Problem: find the strain along [010] under uniaxial stress for which the uniaxial stress of HfMo2N3 (C2/m) equals -7.15 GPa within a tolerance of 0.70 GPa. Calculations use r2SCAN in VASP. Consider only -1.6, -0.8, +0.8 and +1.6 %, since runs at any other setting are not possible here.

The first run, at +0.8 %, gives 3.28 GPa. With the value too high, the next setting is chosen on the side indicated by the fact that more stretching needs more tensile stress. This is -0.8 %, and the result is -3.32 GPa. A linear estimate based on the last two runs gives about -1.73 %. At -1.6 %, the nearest available setting, the result is -6.67 GPa. This meets the target of -7.15 GPa within the tolerance. The search ends after three runs.

The runs described above are listed below in the order in which they were made.

| strain (%) | uniaxial stress (GPa) |
|---|---|
| 0.8 | 3.28 |
| -0.8 | -3.32 |
| -1.6 | -6.67 |